For ZnS (wurtzite), we search for the biaxial strain in the (0001) plane that brings the in-plane stress to -1.28 GPa, accepting any result within 0.30 GPa. All runs use PBE in VASP 6.6.1. Runs are available at -2, -1, +1 and +2 % and at no other settings.

The search opens with a run at +1 %, which gives 1.38 GPa. The value obtained so far is too high. Since more stretching needs more tensile stress, the next run uses -2 %, which gives -3.05 GPa.

At -1 %, the available setting closest to the linear estimate of -0.8 % from the last two runs, the result is -1.48 GPa. With this result inside the tolerance, we stop after three runs.